## Searching among phosphorus-doped crystals for a target substitution energy

We search 17 phosphorus-doped crystals for one with a substitution energy of 5.623 eV to within 0.300 eV. Candidates are calculated one after another using MACE-MPA-0 in MACE 0.3.16.

For each candidate, the change in volume per atom from earlier calculations is given in the table below.

```
candidate    crystal structure                     defect  change in volume (%)
Ga2Ag2Te3S                  C2  P-doped, cell of 32 atoms                -2.213
Al2GaIn3N6                  Cm  P-doped, cell of 24 atoms                 4.867
Nb4CN2                   I-4m2  P-doped, cell of 35 atoms                 2.144
CdSiN2                  Pna2_1  P-doped, cell of 32 atoms                 3.984
ZrAs                  P6_3/mmc  P-doped, cell of 32 atoms                -0.626
Bi2SO2                  I4/mmm  P-doped, cell of 25 atoms                 4.928
MnS                       R-3m  P-doped, cell of 28 atoms                -1.136
CaZrS3                    Pnma  P-doped, cell of 40 atoms                -0.490
CrNiAs                   P-62m  P-doped, cell of 27 atoms                -1.590
Ga5SbAs4                    Cm  P-doped, cell of 30 atoms                -0.905
Nb2CS                 P6_3/mmc  P-doped, cell of 32 atoms                 1.738
Cd5Hg2Te6Se               Imm2  P-doped, cell of 28 atoms                -2.563
SiGe2C                   P-4m2  P-doped, cell of 32 atoms                 0.063
BN                    wurtzite  P-doped, cell of 48 atoms                 5.588
Si4GeC3                  P-43m  P-doped, cell of 32 atoms                -1.809
InAs               zinc blende  P-doped, cell of 32 atoms                -0.766
BaRh2As2                I4/mmm  P-doped, cell of 25 atoms                -0.736
```

The choice of the next candidate follows a tendency seen in earlier results for phosphorus-doped crystals, where a larger change in volume per atom mostly goes with a higher substitution energy. Starting with P-doped SiGe2C, we obtain a substitution energy of -0.349 eV. The result lies below the target. Moving to a larger change in volume per atom, we calculate P-doped BN (change in volume per atom 5.588 %) and find 8.352 eV. The last two results define a straight line that reaches the target at a change in volume per atom of about 3.855 %. The nearest candidate still available is P-doped CdSiN2, with 3.984 %, and its result is 2.310 eV. A linear estimate from the last two results places the target near a change in volume per atom of 4.864 %. The closest remaining candidate is P-doped Al2GaIn3N6 (4.867 %), which yields 1.746 eV. The result for P-doped Al2GaIn3N6 moved away from the target, against the rule of thumb, so the change in volume per atom is not all that counts. The search continues. Since the result is too low, the next candidate should have a larger change in volume per atom. We choose P-doped Bi2SO2, with 4.928 %, and obtain 5.528 eV. This value agrees with the target of 5.623 eV within the tolerance, so this crystal is the one looked for.